Biaxial strain in the (0001) plane required for a given density of NbNiS4 (P-6m2)

This section determines, by PBE+D3(BJ) calculations in GPAW, the biaxial strain in the (0001) plane that brings the density of NbNiS4 (P-6m2) to 4.50 g/cm³ within 0.01 g/cm³. Runs can be performed at -1.2, 0, +1.2 and +2.4 %, and at no other setting.

The first run, at 0 %, gives 4.41 g/cm³. The current result is too low, and stretching a crystal usually lowers its density. The search therefore moves to -1.2 %. Result: 4.50 g/cm³. The deviation from 4.50 g/cm³ is within the tolerance. The search is complete after two runs.